For SrSnO3 (Imma), we want a median optical transition energy of 11.24 eV (within 0.04 eV) and ask which biaxial strain in the (100) plane gives it. Calculations with HSE06 in VASP were used to find out. Only the settings -2, -1, 0, +1 and +2 % were possible for the runs.

The run at 0 % comes out at 11.05 eV. This is too low, and one run cannot tell us which way to go, so we tried +1 % next. It gives 10.84 eV. A straight line through the last two runs reaches the target at about −0.9 %. The nearest setting we can use is −1 %, and it gives 11.24 eV. That lies within the tolerance of the target, so no more runs are needed.